At which shear strain between [001] and [110] does the band gap of CdTe (zinc blende) come to 0.594 eV, within 0.008 eV? We answer this with PBEsol calculations in the unnamed plane-wave code. The available settings are limited to 0, +1.5, +3 and +4.5 %.

Starting at 0 % gives 0.648 eV.

Since the first run, at an extreme setting, came out too high, settings on only one side are left. Next: +1.5 %, giving 0.609 eV.

The last step moved toward the target without reaching it. At +3 %, further on, the result is 0.571 eV.

Neither +1.5 % nor +3 %, adjacent among the available settings, comes within tolerance of the target, although 0.594 eV lies between their results. The nearer one is +1.5 % (0.609 eV). Interpolating linearly, the target would be reached at about +2.1 %.